The aim of this numerical experiment is to find, among 14 crystals that contain scandium, one whose effective hole mass is 2.029 mₑ within 0.070 mₑ. The effective hole mass is calculated with PBEsol in SIESTA 5.4.2, one candidate at a time. The crystal structures were taken from an earlier relaxation with r2SCAN. Values of the minimum direct gap from earlier calculations are available for all candidates and are listed below.

```
candidate	minimum direct gap (eV)
LaSc2SbO6 (R32)	1.093
Sc2In2BN5 (R3m)	1.333
Sr2ScTaO6 (P4/mmm)	1.422
Sc2Al3InN6 (Cm)	1.978
Sc2AlIn2N5 (R3m)	1.476
ScIn3C3 (P6_3/mmc)	0.490
Y2ScAlO6 (P-6m2)	3.059
ScInO3 (R3m)	2.128
Sc3AlInN5 (R3m)	1.562
ScTa2AlO8 (P2)	3.684
ScNbSi2O8 (I-4m2)	2.984
YScTaNbO8 (P2)	3.823
Y2ScInN4 (P4mm)	0.337
ScInN2 (I4_1/amd)	1.622
```

Among crystals that contain scandium, a larger minimum direct gap has in earlier results mostly gone together with a larger effective hole mass. The search uses this to decide which candidate to try. For Y2ScAlO6, with which the search opens, the result is 1.423 mₑ. Since the result lies below the target, we turn to a crystal with a larger minimum direct gap, namely YScTaNbO8 at 3.823 eV. It gives 2.034 mₑ. With this value inside the tolerance, the crystal sought has been found, and the search ends after two runs.